Using VASP with r2SCAN+D3(BJ), we search for the pressure at which the lattice parameter a of Na4SrTe2F2 (P4/mmm) equals 4.4846 Å to within 0.0050 Å. We are restricted here to a fixed set of settings, namely 0, 1, 2 and 4 GPa.

A first run at 0 GPa gives a value of 4.5565 Å. The result is too high. Physics helps with the next choice here: pressure usually shortens the lattice parameters. Following this, we move to 2 GPa, which gives 4.4878 Å. Since this falls within the tolerance, the search ends after two runs.